Searching point defects in crystals that contain platinum for a given change in volume per atom

Using LDA in Quantum ESPRESSO, I calculate the change in volume per atom of 15 point defects in crystals that contain platinum one by one until one comes to 2.610 %, within 0.300 %. Before starting, I list the distance to the site's neighbours of the candidates, which earlier calculations have already provided.

```
candidate    crystal structure                                             defect  mean distance to neighbours (Å)
PtSn2Se5S                   Cm                                             20% As                             2.63
Ti2TaNi6Pt3               Pmm2                                           16.7% Cu                             2.63
PdPt3Si4                    Pm  16.7% Co, +1.5% biaxial strain in the (010) plane                             2.57
NiCu9Pt2                P4/mmm                                           5.56% Mn                             2.53
Pd3PtSi2Ge2                 Pm                                             25% Pb                             2.77
Pt2Ge                    P-62m                                           16.7% Pd                             2.69
In2Pt10AsP                Pmmm                                             10% Ga                             2.79
NiPt                      R-3m                         Ir-doped, cell of 32 atoms                             2.59
Pt2Si                    P-62m                                           16.7% Ni                             2.68
Pt4Te4Se3S                P3m1                                             25% As                             2.52
AlCuPt2                 P4/mmm                         In-doped, cell of 32 atoms                             2.73
Pt3Se4S2                  P3m1                                             25% Br                             2.63
CuPt                      P3m1                                           16.7% Co                             2.58
PtSi                      Pnma                                             25% Sb                             2.80
PtRu3                    P-6m2   16.7% Ag, −1% biaxial strain in the (0001) plane                             2.76
```

Among point defects in crystals that contain platinum, earlier results show that a larger distance to the site's neighbours mostly comes with a larger change in volume per atom. So I use the distance to the site's neighbours to decide which candidate to try.

For In-doped AlCuPt2, the first candidate, I get a change in volume per atom of 1.452 %.

This is too low, so I take a crystal with a larger distance to the site's neighbours next: PtRu3 with 16.7% Ag, whose distance to the site's neighbours is 2.76 Å. It gives 2.559 %.

This is the crystal I was looking for, so the search ends after two runs.